For CrMoSi2 (P2_1), the biaxial strain in the (001) plane is sought at which the volume per atom equals 13.701 Å³, with a tolerance of 0.020 Å³. The values are obtained from calculations with MACE-MPA-0 in MACE 0.3.16. For this purpose, computations are limited to the values -2.4, -1.6, -0.8 and 0 %.

An initial calculation at 0 % yields 13.840 Å³.
The result so far is too high. The relation that stretching a crystal usually gives it more volume determines the side on which the search continues, and the calculation at -1.6 % yields 13.562 Å³.
A straight line fitted to the last two values meets the target at approximately -0.80 %. The run at -0.8 %, the setting closest to this estimate, returns 13.700 Å³.
This agrees with the target within the tolerance, so no further calculation is required.